Which of the crystals that contain hafnium has the wanted maximum zone-centre phonon frequency without LO shift

Goal: among 11 crystals that contain hafnium, find one whose maximum zone-centre phonon frequency without LO shift is 586 cm⁻¹ within 20 cm⁻¹. Calculations use r2SCAN in the unnamed plane-wave code, one crystal at a time. Earlier calculations give the mean nearest-neighbour distance of each candidate. They are listed below.

```
candidate   structure  mean nearest-neighbour distance (Å)
MgHfN2           P3m1                                 2.08
Hf2TiC2N         P3m1                                 2.23
Hf3Sn3N8          P-6                                 2.03
ZrHfO4           P2/c                                 2.06
SrHf2PbO6        P4mm                                 2.16
HfMoSi           P3m1                                 2.53
Ba2HfSe2S2     I4/mmm                                 2.76
Sr2HfPbO6       Fm-3m                                 2.23
HfGeSe4        I4_1/a                                 2.48
HfTaNb2C4      P4/mmm                                 2.26
Hf2NbC2N         P3m1                                 2.25
```

Earlier results show a trend for crystals that contain hafnium. A larger mean nearest-neighbour distance usually comes with a lower maximum zone-centre phonon frequency without LO shift. We choose candidates with this in mind.

We calculate Sr2HfPbO6 first and get 818 cm⁻¹.

Above target. HfGeSe4 has a larger mean nearest-neighbour distance, 2.48 Å, and gives 253 cm⁻¹.

Fitting a straight line to the last two results points to about 2.33 Å in mean nearest-neighbour distance. Among those left, HfTaNb2C4 is nearest with 2.26 Å. Its result is 642 cm⁻¹.

No crystal was found. The wanted mean nearest-neighbour distance should fall between 2.26 Å and 2.48 Å, going by the results and the rule behind the search. None of the remaining candidates falls there. HfTaNb2C4 came closest, with 642 cm⁻¹. The target was 586 cm⁻¹.